This section searches 13 crystals that contain silicon for one whose effective electron mass equals 0.355 mₑ, allowing a deviation of 0.020 mₑ. Each candidate is calculated separately in GPAW with GLLB-SC. The crystal structures used in these calculations had previously been relaxed with r2SCAN. For each candidate, the band gap has been determined in previous calculations, as summarised in the table below.

```
candidate	band gap (eV)
Zr3Si3N8 (P-6)	4.022
Si5Ge (P-3m1)	0.691
Si4GeSn (C222_1)	0.791
SiSn3O8 (P2/m)	3.651
Si3Ge3N8 (C2)	4.760
ScInSiGeO7 (P1)	6.160
SiO2 (C2/c)	10.089
SiGeO4 (C2)	7.673
Ba6SiGeO10 (I-42m)	5.997
Si3SnO8 (Cmmm)	6.156
ZrSi3O8 (C2/m)	6.101
Si2GeO6 (C2/c)	6.476
Si3SnO8 (C2/m)	6.093
```

For crystals that contain silicon, previous results suggest that the band gap and the effective electron mass tend to rise together: those with a larger band gap mostly have a larger effective electron mass. This serves as a guide in the present search. As the first candidate, ScInSiGeO7 is calculated, yielding an effective electron mass of 0.481 mₑ. This value is too high, so a crystal with a smaller band gap is considered next: Si3Ge3N8, whose band gap is 4.760 eV. It gives 0.351 mₑ. This crystal is therefore the one that was sought, and the search ends after two runs.